## AlAgS2 (I-42d): setting the lattice parameter c by share of S replaced by O

This brief seeks the share of S replaced by O that brings the lattice parameter c of AlAgS2 (I-42d) to 10.16 Å within 0.10 Å, using HSE06 in VASP. The available settings are limited to 0, 25, 75 and 100 %.

The search starts at 75 %, which gives 8.45 Å.
The result falls short of the target. To find the direction, a second run is made at 100 %, which gives 8.20 Å.
That moved away from the target. Going the other way, to 0 %, gives 10.38 Å.
Since the results at 0 % and 75 % bracket the target, 25 % is tried next and gives 9.90 Å.
Neither 0 % nor 25 %, adjacent among the available settings, lands within the tolerance of the target value, though 10.16 Å lies between their results. Closest: 0 %, giving 10.38 Å. Interpolating linearly gives roughly 11 %.